Mean nearest-neighbour distance of YGa2 (P6/mmm) as a function of pressure

For YGa2 (P6/mmm), we look for the pressure at which the mean nearest-neighbour distance equals 2.6282 Å within a tolerance of 0.0020 Å. The answer is found by running r2SCAN+SOC calculations in the unnamed code at several settings. Because runs are possible only at 0, 1, 2 and 4 GPa, any setting outside this list lies beyond what the data set can address.

A first calculation at 0 GPa returns 2.6649 Å. The value so far was too high, and since pressure usually brings the atoms closer together, the search moved to 1 GPa, which gave 2.6553 Å. A straight line through the last two runs reaches the target at about 3.8 GPa. The nearest available setting is 4 GPa, and the run there gives 2.6295 Å. This meets the target of 2.6282 Å within the tolerance, and the search stopped after three runs in total.

The following table records each of the runs described above, kept in the order in which they were made.

| pressure (GPa) | mean nearest-neighbour distance (Å) |
|---|---|
| 0 | 2.6649 |
| 1 | 2.6553 |
| 4 | 2.6295 |